The target is a band gap of 2.177 eV for Y2SeO2 (I4/mmm), with a tolerance of 0.007 eV. The pressure is varied, and each setting is calculated with PBEsol in Quantum ESPRESSO 7.5. Only the values 0, 1.5, 3 and 6 GPa can be sampled in the calculations.

The search begins at 0 GPa, which gives 2.123 eV. Run one used the outermost setting, and the value came out too low. The remaining settings are all on one side. The search moved to 1.5 GPa. This run gave 2.159 eV. The last step went the right way but not far enough. The next run is at 3 GPa, further on, and gives 2.193 eV. No setting meets the target. The settings 1.5 GPa and 3 GPa are neighbours, and the target of 2.177 eV lies between their results. Neither result is within the tolerance. The closest is 3 GPa, with 2.193 eV. A straight line between the two results reaches the target at about 2.3 GPa.